Target: a defect formation energy of 2.676 eV, within 0.100 eV. Candidates: 11 point defects in crystals that contain iron. Method: PBEsol in Quantum ESPRESSO, one candidate per run.

Known values of maximum shift of a host atom from earlier calculations:

| candidate | crystal structure | defect | max. shift of a host atom (Å) |
|---|---|---|---|
| FePt3 | Cu3Au type | Fe vacancy, cell of 31 atoms | 0.01 |
| Fe7Co | I4/mmm | Fe vacancy (site 1 of 3), −2.4% biaxial strain in the (001) plane, cell of 31 atoms | 0.07 |
| Fe2PdPt | I4/mmm | Pd vacancy, cell of 31 atoms | 0.05 |
| NbFeSb | half-Heusler | Nb-on-Sb antisite, cell of 24 atoms | 0.10 |
| Fe2Se3O9 | P6_3/m | Fe vacancy, cell of 27 atoms | 0.90 |
| FeNi2Pd | P4/mmm | Ni-on-Fe antisite, cell of 32 atoms | 0.01 |
| Mn3Fe5 | Im-3m | Fe vacancy (next to 8 Fe), cell of 31 atoms | 0.06 |
| FeF2 | P4_2/mnm | F vacancy, cell of 23 atoms | 0.14 |
| VAlFe2 | Heusler | V-on-Fe antisite, cell of 32 atoms | 0.05 |
| FeNi | R-3m | Ni vacancy, cell of 31 atoms | 0.04 |
| FeCo | Cmmm | Fe vacancy, cell of 31 atoms | 0.07 |

Earlier results for point defects in crystals that contain iron show that a larger maximum shift of a host atom mostly goes with a higher defect formation energy. This guides the choice.

A first calculation, for the Fe vacancy in Fe7Co, gives 2.149 eV. Since this is too low, a crystal with a larger maximum shift of a host atom is taken next: the F vacancy in FeF2, with a maximum shift of a host atom of 0.14 Å, which gives 5.157 eV. Too high, so a crystal with a smaller maximum shift of a host atom is tried: the Nb-on-Sb antisite in NbFeSb, at 0.10 Å, which gives 2.627 eV. This is the crystal sought. In total, three runs were made.